The maximum zone-centre phonon frequency without LO shift of NbC (rock salt) is to be brought to 619.7 cm⁻¹, within 4.0 cm⁻¹, by choosing the biaxial strain in the (001) plane. PBEsol calculations in CP2K are used. The possible settings are -2.4, -1.6, -0.8 and 0 %. Values between them were not calculated.

At 0 %, the first result is 541.0 cm⁻¹. A result that is too low at an extreme setting leaves settings on one side only. The search therefore continued with -1.6 %. This run gave 595.0 cm⁻¹. The last two runs define a straight line. It meets the target at about -2.33 %. The next run is at -2.4 %, the nearest setting. The result is 622.0 cm⁻¹. This is close enough to the target. The search took three runs in all.